This memo reports a search among 12 crystals that contain gallium for one with a minimum direct gap of 1.1 eV, to within 0.1 eV. Candidates are calculated one after another with GLLB-SC using GPAW. Before these calculations, all structures were relaxed using PBE.

Listed below is the mean atomic mass of each candidate, known in advance.

| candidate | structure | mean atomic mass (u) |
|---|---|---|
| YScGaN3 | P3m1 | 41 |
| GaInO3 | R-3 | 47 |
| ScAl2GaO6 | R3 | 26 |
| GaAlN2 | P-4m2 | 31 |
| AlGa2N3 | P3m1 | 35 |
| GaCuAsBr | R3m | 72 |
| GaSbTe3 | Cc | 115 |
| GaInN2 | P-4m2 | 53 |
| GaIn5P6 | P31m | 69 |
| GaP | zinc blende | 50 |
| GaCuS2 | I-42d | 49 |
| AlGaCu2O4 | C2/m | 36 |

Earlier results for crystals that contain gallium show that those with a higher mean atomic mass mostly have a smaller minimum direct gap. This guides the choice of candidates.

The first candidate is AlGa2N3, and its minimum direct gap comes out as 3.6 eV. With the result too high, the search moves to GaIn5P6, whose mean atomic mass is 69 u, a higher value. It yields 1.4 eV. From the last two results, a linear estimate calls for a mean atomic mass of roughly 74 u. Next is GaCuAsBr, with 72 u, returning 1.1 eV. Since this crystal fits, the search stops after three runs.